The pressure is adjusted until the mean nearest-neighbour distance of CaCdCo4O8 (F-43m) lies within 0.003 Å of 1.958 Å. Each run uses PBE as implemented in ABINIT. The calculations are available only at the following settings: 0, 5, 10 and 20 GPa.

The search begins at 20 GPa, which gives 1.917 Å. The last result was too low. The correction follows from the fact that pressure usually brings the atoms closer together. The next run was made at 10 GPa. This gave 1.942 Å.

Following a straight line through the two latest results, the target should lie near 3.6 GPa. The run is made at 5 GPa and yields 1.956 Å. The result meets the target of 1.958 Å within the tolerance. No further run is needed, and the search ends after three runs.

The runs described above are summarised below in chronological order.

\begin{tabular}{lr}
\hline
pressure (GPa) & mean nearest-neighbour distance (Å) \\
\hline
20 & 1.917 \\
10 & 1.942 \\
5 & 1.956 \\
\hline
\end{tabular}